At which pressure does the minimum direct gap of NaLiNb2O6 (R3) reach 5.614 eV, within 0.008 eV? Calculations with GLLB-SC in GPAW answer this. The structures come from an earlier relaxation with PBEsol. Each candidate setting must come from this list: 0, 2, 4 and 8 GPa.

We start at 0 GPa and obtain 5.576 eV. The search starts at an extreme setting, and the value there is too low. That leaves only one direction to go. Setting 4 GPa comes next and yields 5.650 eV. Fitting a straight line to the last two runs, we expect the target at about 2.1 GPa. The run at 2 GPa, the nearest setting, returns 5.612 eV. That meets the target of 5.614 eV within the tolerance, so no further runs are needed.

The following table collects each calculation from the text, in the sequence in which it ran.

```json
[
  {"pressure (GPa)": 0, "minimum direct gap (eV)": 5.576},
  {"pressure (GPa)": 4, "minimum direct gap (eV)": 5.650},
  {"pressure (GPa)": 2, "minimum direct gap (eV)": 5.612}
]
```